### Search among crystals that contain potassium for a given formation energy

Among 12 crystals that contain potassium, one is sought whose formation energy lies within 0.070 eV/atom of -2.386 eV/atom. The formation energy is obtained candidate by candidate from PBEsol calculations in GPAW. Values of the volume per atom from earlier calculations are given for each candidate in the table below.

```
candidate    structure  volume per atom (Å³)
K4TaInCl12        R-3m                  28.0
KCdSb           P4/nmm                  30.9
K2GaAgF6         Fm-3m                  15.6
KLiTe           P4/nmm                  29.1
K3GaCl6          Fm-3m                  28.6
K4BeAs2           R-3m                  33.5
KTlBr2           P-3m1                  35.2
KNa2IrF6         Fm-3m                  16.9
RbKHg7            P3m1                  28.3
KNa2TlF6         Fm-3m                  19.1
Cs2KGaCl6        F-43m                  33.5
K3Na3Li6As4         Cm                  25.9
```

In earlier results for crystals that contain potassium, those with a larger volume per atom have mostly shown a higher formation energy. The search makes use of this. For KCdSb, the first candidate, the formation energy comes out at -0.393 eV/atom. The result exceeds the target. The next candidate is therefore K2GaAgF6, whose volume per atom is smaller at 15.6 Å³, and it yields -2.391 eV/atom. This crystal meets the target within the tolerance and is the one sought, found after two runs.